We look for a crystal among 9 crystals that contain aluminium with a minimum direct gap of 0.826 eV. A result within 0.100 eV counts. Each candidate is calculated on its own with HSE06 in PySCF. The crystal structures were relaxed with PBEsol before these calculations. The following table lists the mean atomic mass of the candidates, which is already known.

```
candidate  structure  mean atomic mass (u)
GaAlSb2        P-4m2                  85.1
AlIn2Sb3        P3m1                 103.7
Al2GaBSb4       Pmm2                  77.7
AlIn2SbP2       Imm2                  73.4
AlGa3AsP3       P3m1                  50.5
ScAlN2         P-4m2                  25.0
Al2InSb3       I-4m2                  89.0
GaAl3As4       P-43m                  56.3
Al3AsP2         P3m1                  36.3
```

Earlier results for crystals that contain aluminium show a trend. Those with a higher mean atomic mass mostly have a smaller minimum direct gap. I used this to choose the next candidate.

The first candidate is GaAl3As4. Its minimum direct gap comes out as 2.023 eV.

The result is above the target. The next candidate should have a higher mean atomic mass. We choose GaAlSb2, at 85.1 u. It gives 1.286 eV.

A linear estimate from the last two results gives a mean atomic mass of about 103.1 u. AlIn2Sb3 is the closest of the remaining candidates, with 103.7 u. It gives 0.765 eV.

With 0.765 eV, AlIn2Sb3 meets the target. The search took three runs in total.